Picking one of the films that contain cadmium to match an ionisation energy

Among 12 films that contain cadmium, I searched for an ionisation energy of 5.71 eV within 0.05 eV, running LDA in SIESTA for one candidate at a time. Before these calculations, all crystal structures were relaxed with PBEsol.

The band gap of each candidate is known from earlier calculations:

```
candidate,crystal structure,film,band gap (eV)
Cd3HgTe4(010),Cm,11.5 Å,1.30
CdPb2SeS2(10-10),P-3m1,14.2 Å,0.78
BaCd2Sb2(10-11),P-3m1,7.3 Å,0.67
ZnCdO2(11-20),P3m1,5.1 Å,1.24
CdCu2SiTe4(100),I-42m,12.2 Å,0.50
Cd2TeSe(11-20),P3m1,6.7 Å,1.82
MgZnCd2O4(11-20),P3m1,8.5 Å,0.88
MgCdF4(100),Cmmm,7.0 Å,3.66
MgCdSe2(11-20),P3m1,4.3 Å,2.69
Cd2SnO4(010),Pbam,14.9 Å,0.51
Zn4CdTe5(11-20),R3m,6.5 Å,1.77
Na2CdSnTe4(100),I-42m,4.1 Å,1.22
```

In films that contain cadmium, the band gap and ionisation energy have mostly moved together in earlier results: a larger band gap, a higher ionisation energy. That is used to pick the next candidate.

1. First candidate: CdCu2SiTe4(100), with an ionisation energy of 5.26 eV.
2. The result is too low. MgZnCd2O4(11-20), whose band gap is 0.88 eV and so larger, gives 5.72 eV.

This crystal meets the target within the tolerance. Total: two runs.